# The maximum atomic spin moment across crystals that contain manganese: looking for a given value

There are 11 crystals that contain manganese to choose from. The target is a maximum atomic spin moment of 3.595 μB, with a tolerance of 0.100 μB. The candidates are calculated one after another with AM05 in Quantum ESPRESSO.

The next table shows one value per candidate. It is the volume per atom, taken from earlier calculations.

\begin{tabular}{lrr}
\hline
candidate & structure & volume per atom (Å³) \\
\hline
MnAu & CsCl type & 15.4 \\
MnZn & CsCl type & 12.6 \\
Ba2MnWO6 & Fm-3m & 13.6 \\
MnHg & CsCl type & 16.9 \\
MnTe & NiAs type & 21.6 \\
MnPd & CsCl type & 14.4 \\
Mn3InC & Pm-3m & 11.4 \\
MnPt3 & Cu3Au type & 14.4 \\
MnNi3 & Cu3Au type & 10.6 \\
Mn4N & Pm-3m & 10.0 \\
NbMn2Al & Heusler & 13.0 \\
\hline
\end{tabular}

Earlier results for crystals that contain manganese show a trend. Those with a larger volume per atom mostly have a larger maximum atomic spin moment. We use this to guide the choice.

1. The first crystal to be calculated is Mn3InC. It gives 1.254 μB.
2. This is too low. The next choice is MnHg, which has a larger volume per atom of 16.9 Å³. Its result is 3.622 μB.

The result lies within the tolerance. This crystal is the answer, found after two runs.